# Reaching a target transverse strain in Pd2Pt (I4/mmm) by varying the strain along [100] under uniaxial stress

The task is to find the strain along [100] under uniaxial stress that brings the transverse strain of Pd2Pt (I4/mmm) to 0.59 %, within 0.07 %. Each run is a PBE calculation in VASP 6.6.1. Runs are available only at -2, -1, +1 and +2 %.

We begin at -1 %. The result is 0.37 %.

So far the value is too low. We know that a crystal that is stretched in one direction usually shrinks across it. The search therefore moves to -2 %. The result is 0.74 %.

Consider the neighbours -2 % and -1 %. One result lies below 0.59 %, the other above. Both lie outside the tolerance. The closer of the two is -2 %, at 0.74 %. Drawing a straight line between them gives about -1.6 % for the target.